This study searches 12 crystals of space group Imm2 for a maximum zone-centre phonon frequency without LO shift of 309 cm⁻¹ within 10 cm⁻¹. Each candidate is evaluated in turn with SevenNet-0 as implemented in SevenNet.

The candidates are listed below together with their bulk modulus, as obtained in earlier calculations.

```
candidate    bulk modulus (GPa)
Al2Ga3Sb4As                47.2
BaRu2SnO6                 111.3
MgHg2Te2S                  36.5
Mg3Te2Se                   37.8
SnPb2Te2Se                 34.0
VWN2                      324.2
Ga5Sb4As                   43.1
AlIn2SbAs2                 46.1
In3Sb2P                    39.5
In5Sb2As3                  39.2
W2MoN3                    355.1
ZrTiNbN3                  282.5
```

The choice of candidates is guided by the observation, from earlier results for crystals of space group Imm2, that a higher bulk modulus tends to coincide with a higher maximum zone-centre phonon frequency without LO shift.

1. We begin with In5Sb2As3, for which the maximum zone-centre phonon frequency without LO shift is 193 cm⁻¹.
2. As this falls short of the target, a crystal with a higher bulk modulus is chosen next: Al2Ga3Sb4As, with 47.2 GPa, which gives 304 cm⁻¹.

This crystal therefore meets the criterion of 309 cm⁻¹, and the search concludes after two runs.